Finding the share of Cs replaced by K at which CsF (rock salt) reaches a target volume per atom

For CsF (rock salt), which share of Cs replaced by K brings the volume per atom to 20.444 Å³? We accept a result within 0.500 Å³. Calculations are done with PET-MAD-S 1.6, using UPET 0.3.1. The available settings are 0, 25, 50, 75 and 100 %. No other values can be run.

Starting at 100 % gives 18.834 Å³.
As the first run was made at an end of the range and fell short, there is just one direction left to explore. Trying 50 % gives 23.654 Å³.
The last two runs define a straight line. It meets the target at roughly 83 %. At 75 %, the nearest setting, we get 21.391 Å³.
Result: no setting works. 75 % and 100 % sit next to each other and bracket 20.444 Å³. Neither is close enough. The nearest is 75 % at 21.391 Å³. Interpolating linearly between them gives about 84 %.

All runs so far are collected in the table below, in order.

| share replaced (%) | volume per atom (Å³) |
|---|---|
| 100 | 18.834 |
| 50 | 23.654 |
| 75 | 21.391 |